To find which of 13 crystals of space group Cm that contain nitrogen had a band gap of 1.8 eV (tolerance 0.2 eV), I calculated the band gap candidate by candidate using VASP with LAK. The structures were not relaxed in these runs, as that had already been done with PBE.

The table below gives the known mean atomic mass of each candidate.

| candidate | mean atomic mass (u) |
|---|---|
| Al4Ga4P7N | 38.60 |
| Zr2Hf3C2N3 | 78.40 |
| AlB2N3 | 15.10 |
| Ga2In3As3N2 | 73.67 |
| SiGeN2O | 28.95 |
| YAl2Ga4InN8 | 40.54 |
| YAlGaN3 | 37.94 |
| Al3GaIn2P3N3 | 42.94 |
| Al4In4P7N | 49.88 |
| In5As4N | 88.78 |
| Al5GaN6 | 24.06 |
| AlGa5Sb5N | 83.20 |
| AlGa3In2N6 | 45.82 |

In earlier results for crystals of space group Cm that contain nitrogen, the band gap was mostly smaller when the mean atomic mass was higher, which I used to pick the next candidate.

The first candidate was YAl2Ga4InN8, and its band gap came out as 2.4 eV.

Too high, so I moved to a higher mean atomic mass and tried Al4In4P7N, whose mean atomic mass is 49.88 u. The result was 0.5 eV.

From a linear estimate based on the last two results, the target corresponded to a mean atomic mass of roughly 43.49 u. The closest remaining candidate was Al3GaIn2P3N3, at 42.94 u, which gave 1.6 eV.

After three runs, Al3GaIn2P3N3 gave 1.6 eV, which was within tolerance.